For Na (bcc), we look for the pressure that brings the product of resistivity and mean free path to 12.4 ×10⁻¹⁶ Ω m², to within 0.2 ×10⁻¹⁶ Ω m², using PBE calculations in VASP. For this, the options are 0, 2, 4 and 6 GPa, with nothing outside that list.

Run one is at 6 GPa and comes out at 10.9 ×10⁻¹⁶ Ω m². Run one used an extreme setting, and its value was too low. That leaves settings on one side only, and 4 GPa comes next, giving 11.5 ×10⁻¹⁶ Ω m².

Right direction, but still short of the target. The next run is further along, at 2 GPa, and gives 12.3 ×10⁻¹⁶ Ω m². This result is within tolerance, and the search is done.